## Setting the isotropic strain to reach a chosen band gap in HfO2 (fluorite)

At which isotropic strain does the band gap of HfO2 (fluorite) come to 4.35 eV? We accept results within 0.02 eV. The calculations use r2SCAN in the unnamed plane-wave code. Only the following settings are possible for the runs: -1.98, -1.37, -0.69, 0, +0.81 and +2.45 %.

We start at 0 %. The result is 4.30 eV.

The result is too low. One run is not enough to show the direction. So we also run at +0.81 %, which gives 4.24 eV.

From the last two runs, a straight line puts the target near −0.68 %. We use −0.69 %, which is nearest. This gives 4.36 eV.

This is within the tolerance, and the search is finished.